PET-OMat-S calculations with UPET locate the biaxial strain in the (10-10) plane giving GaInAs2 (P3m1) a density of 5.261 g/cm³ (tolerance 0.010 g/cm³). Calculations are available only at -3, -2, -1 and 0 %.

At -3 %, the result is 5.397 g/cm³. With the value too high, the next step follows from physics: stretching a crystal usually lowers its density. Hence -1 %, giving 5.255 g/cm³. This is within tolerance, and the search ends. An exact 5.261 g/cm³ would follow at about -1.08 %, interpolated between runs.